The aim was to identify, among 12 crystals of space group Cmmm, a crystal whose volume per atom is 33.68 Å³ to within 0.80 Å³, with each candidate calculated in turn by PBE in VASP.

The mean atomic mass of each candidate, which was already known, is listed in the following table.

| candidate | mean atomic mass (u) |
|---|---|
| TbSbO4 | 57.4 |
| Al3Cl | 29.1 |
| HfN | 96.2 |
| LiAl4O | 21.8 |
| Al3Ni5 | 46.8 |
| CaZr2N3 | 44.1 |
| Si3SnO8 | 27.6 |
| Y | 88.9 |
| CaAu4 | 165.6 |
| Tl | 204.4 |
| Hf4Br | 158.8 |
| SrPd2B3 | 55.5 |

Among crystals of space group Cmmm, a higher mean atomic mass has mostly gone with a larger volume per atom in earlier results, and the choice of candidates is guided by this.

We began with SrPd2B3, whose volume per atom comes out as 12.63 Å³.

The value lies below the target, and the next candidate, Tl, has a higher mean atomic mass of 204.4 u. It yields 34.08 Å³.

This crystal is therefore the one that was looked for, and the search ends after two runs.